# Which of the antimony-doped crystals has the wanted maximum gap near the Fermi level?

In this exercise, the maximum gap near the Fermi level of 9 antimony-doped crystals is calculated one at a time with rev-vdW-DF2 in VASP 6.6.1 until one comes within 0.030 eV of 0.524 eV.

Earlier calculations give the distance to the site's neighbours of each candidate, listed in the table below.

| candidate | crystal structure | defect | mean distance to neighbours (Å) |
|---|---|---|---|
| SnPb3O4 | P4mm | Sb-doped, cell of 32 atoms | 2.123 |
| W4TeSe7 | P3m1 | Sb-doped, cell of 36 atoms | 2.755 |
| Mo2SeS3 | P-6m2 | Sb-doped, cell of 36 atoms | 2.802 |
| Mo4Te3Se3S2 | P3m1 | Sb-doped, cell of 36 atoms | 2.803 |
| Al8Se7S | Pm | Sb-doped, cell of 32 atoms | 2.647 |
| SiH | P-3m1 | Sb-doped, cell of 36 atoms | 1.738 |
| HgS | P3_221 | Sb-doped, cell of 24 atoms | 2.598 |
| WTe2 | P6_3/mmc | Sb-doped, cell of 24 atoms | 2.749 |
| MoSeS | P-3m1 | Sb-doped, cell of 36 atoms | 2.772 |

For antimony-doped crystals, the distance to the site's neighbours and the maximum gap near the Fermi level mostly move in opposite directions in earlier results, with a larger distance to the site's neighbours going with a smaller maximum gap near the Fermi level. The choice below follows this. As a first candidate, Sb-doped Al8Se7S gives 0.814 eV. Since the result is too high, we pick a crystal with a larger distance to the site's neighbours, namely Sb-doped Mo4Te3Se3S2 (2.803 Å), and get 0.219 eV. The last two results, joined by a straight line, point to a distance to the site's neighbours of about 2.723 Å. Of those left, Sb-doped WTe2 with 2.749 Å is nearest. It yields 0.532 eV. The search among the candidates therefore ends with this crystal, whose result lies within the tolerance.